Here the goal is a maximum zone-centre phonon frequency without LO shift of 540.3 cm⁻¹, to within 20.0 cm⁻¹, among 15 crystals of space group I-4. I did the calculations one by one with r2SCAN in the unnamed code.

Earlier calculations give the mean nearest-neighbour distance of each candidate, listed in the table below.

| candidate | mean nearest-neighbour distance (Å) |
|---|---|
| GaCuHg2Se4 | 2.4781 |
| ZnAg2GeTe4 | 2.6675 |
| TlCu2BSe4 | 2.2520 |
| BeAg2GeS4 | 2.2409 |
| Cd2GeSnAs4 | 2.5212 |
| Sr2SiGeN4 | 1.9833 |
| NaGaSnS4 | 2.3720 |
| ZnAlGaSe4 | 2.4150 |
| GaCuHg2S4 | 2.3628 |
| ZrHfGe2O8 | 1.8318 |
| Cu2ZnSnSe4 | 2.4400 |
| MnGaInTe4 | 2.6836 |
| Al4GaAs5 | 2.4570 |
| LiAgB2S4 | 2.0816 |
| Al4GaSb5 | 2.6671 |

Earlier results for crystals of space group I-4 suggest that the maximum zone-centre phonon frequency without LO shift is mostly lower when the mean nearest-neighbour distance is larger. That guided my choice.

The first candidate is Al4GaSb5, and its maximum zone-centre phonon frequency without LO shift comes out as 313.9 cm⁻¹.

The value is too low, so ZnAlGaSe4 is tried next for its smaller mean nearest-neighbour distance of 2.4150 Å. It gives 367.2 cm⁻¹.

That is too low. The next candidate has a smaller mean nearest-neighbour distance. It is BeAg2GeS4, at 2.2409 Å, and it gives 512.3 cm⁻¹.

To bring the value up, LiAgB2S4 is chosen for its smaller mean nearest-neighbour distance (2.0816 Å). Result: 664.4 cm⁻¹.

So the search ends without a result this time. Given what I've computed and the rule I followed, a mean nearest-neighbour distance between 2.0816 Å and 2.2409 Å is what I'd need, but there's no untried candidate left in that range. The value that came closest was that of BeAg2GeS4, 512.3 cm⁻¹, and that was after four runs.